Problem: at which biaxial strain in the (100) plane does the minimum direct gap of HfSn3S8 (C2/m) reach 0.550 eV, within 0.010 eV? Calculations with LDA in GPAW 26.7.0 answer this. All structures come from an earlier relaxation with r2SCAN+D3(BJ), a different method. At settings other than 0, +0.5, +1 and +1.5 %, no runs are possible.

To begin, 0 % is tried, giving 0.779 eV. Result of the first run: too high, at an extreme setting. That leaves the settings on one side only. Next: +0.5 %, which gives 0.702 eV.

Drawing a straight line through the last two results puts the target at about +1.49 %, so +1.5 % is run next and gives 0.549 eV. This is within the tolerance, so the search ends here.

All runs described above are listed below in the order in which they were made.

| strain (%) | minimum direct gap (eV) |
|---|---|
| 0 | 0.779 |
| 0.5 | 0.702 |
| 1.5 | 0.549 |